Search among crystals that contain germanium for a given band gap

Of 14 crystals that contain germanium, one is sought whose band gap comes to 2.98 eV, within 0.20 eV. Each candidate is calculated in turn with PBEsol0 in VASP. The geometries used here had been relaxed with PBE.

The mean atomic mass of the candidates, known in advance, is listed below.

| candidate | structure | mean atomic mass (u) |
|---|---|---|
| SiGe2SnO8 | P-1 | 35 |
| Mg2TiGeO6 | R3 | 27 |
| GeSnPb2Cl8 | P2/m | 74 |
| HfGeSn2O8 | P2/m | 51 |
| Zr3GeO8 | I-42m | 40 |
| SiGeO4 | C2 | 27 |
| Zr2GeSnO8 | I-42m | 42 |
| GeSn4Te4S | R3m | 109 |
| Mg2SiGeO6 | R3 | 25 |
| Li8TiGeO8 | Amm2 | 17 |
| Si7Ge | P-43m | 34 |
| SiGeO4 | P2 | 27 |
| GeSnO4 | P2_1/c | 43 |
| GePbCl4 | R-3m | 70 |

For crystals that contain germanium, earlier results link a higher mean atomic mass to a smaller band gap in most cases. The choice of the next candidate follows this trend. The first candidate is Mg2TiGeO6, with a band gap of 5.57 eV. To lower the result, a crystal with a higher mean atomic mass is taken: GePbCl4 (70 u). Its result is 4.55 eV. The value is too high. With a higher mean atomic mass of 74 u, GeSnPb2Cl8 is next and gives 4.14 eV. The result is too high. A crystal with a higher mean atomic mass follows, GeSn4Te4S at 109 u, and gives 0.85 eV. No untried candidate has a mean atomic mass between 74 u and 109 u, the range in which the results and the search rule place the wanted crystal. The search therefore stops without a find. Of the crystals computed, GeSnPb2Cl8 came closest, at 4.14 eV.